Finding the share of Nb replaced by Ta at which the lattice parameter a of NbN (NiAs type) is 2.9692 Å, within 0.0010 Å, took several r2SCAN calculations in the unnamed code, which I describe below. Bear in mind that the calculations can be set up at 0, 16.7, 50, 83.3 and 100 % and at no other settings.

I started at 16.7 % and got 2.9667 Å. The value was too low. A single run says nothing about the direction, so the second run went to 50 %, where the result was 2.9599 Å. The last two runs, joined by a straight line, point to about 4 %. I ran the nearest setting available, 0 %, which came out at 2.9696 Å. Since this lies within the tolerance, the search was complete after three runs.